Target density in crystals with the Heusler structure

Using r2SCAN in the unnamed plane-wave code, the density is calculated for candidates from 14 crystals with the Heusler structure in turn until one lies within 0.300 g/cm³ of 11.912 g/cm³.

Known values of mean atomic mass for all candidates are listed here.

```
candidate  mean atomic mass (u)
Al2CoPt                      77
LiCo2Sn                      61
MnPd2Ge                      85
GaFeCo2                      61
AlRu2Mo                      81
TiZnIr2                     124
LiAl2Co                      30
MgScCu2                      49
Ta2CdMo                     143
MnGaCo2                      61
Al2CoAu                      77
LiIn2Rh                      85
LiIn2Ge                      77
TaAlRu2                     103
```

For crystals with the Heusler structure, earlier results link a higher mean atomic mass with a higher density in most cases. Candidates are picked on that basis. The first candidate is LiIn2Rh, with a density of 8.348 g/cm³. The result is too low, so the next candidate has a higher mean atomic mass: TiZnIr2, at 124 u. It gives 14.703 g/cm³. On a linear estimate, the target corresponds to a mean atomic mass of about 107 u. Among the candidates not yet tried, TaAlRu2 is closest with 103 u. Its result is 11.730 g/cm³. This crystal is the one that was looked for, and the search ends here.